The study seeks the biaxial strain in the (110) plane at which TiSiC2 (P-4m2) has a strain normal to the plane of 2.513 %, within 0.300 %. We run PET-OMat-S in UPET 0.3.1 to find it. Runs are available at -2, -1, +1 and +2 % and at no other setting.

A first calculation at -1 % gives 1.308 %. With the value too low, the study turns to the side that the physics favours, because a crystal that is stretched in a plane usually gets thinner across it. It runs -2 % and obtains 2.541 %. That meets the target of 2.513 % within the tolerance, and the search stops after two runs.